Search over strain along the line at right angles to a shortest lattice vector under uniaxial stress for a wanted band gap in InS (single layer)

Which strain along the line at right angles to a shortest lattice vector under uniaxial stress brings the band gap of InS (single layer) to 1.85 eV within 0.01 eV? PBE runs in FLEUR decide it. Geometries come from an earlier relaxation with PBEsol. Choice of setting is restricted to 0, +0.8, +1.6 and +3.2 %.

The first setting, 0 %, gives 1.97 eV.

Since the first run already sat at an end of the range and came out too high, the search can only move the other way. +0.8 % gives 1.91 eV.

A straight line through the last two runs reaches the target near +1.60 %. The nearest available setting is +1.6 %, which gives 1.85 eV.

This is within tolerance, and the search ends after three runs.